Finding the share of Si replaced by Ge that gives Zr2TiPdSi4 (Pm) the wanted lattice parameter c

This memo records a search for the share of Si replaced by Ge at which Zr2TiPdSi4 (Pm) reaches a lattice parameter c of 6.5039 Å, give or take 0.0020 Å. All runs use PBEsol in VASP. My runs are limited to 0, 6.25, 12.5 and 25 %.

Starting point: 0 %, with a result of 6.4545 Å. I began at one end of the available settings. The value was too low, so the only settings left to try were on one side, and I continued with 12.5 %. It gave 6.4851 Å. A straight line through the last two runs reaches the target at about 20.2 %. The nearest available setting is 25 %, which gives 6.5035 Å. This value is acceptable, and I stopped the search.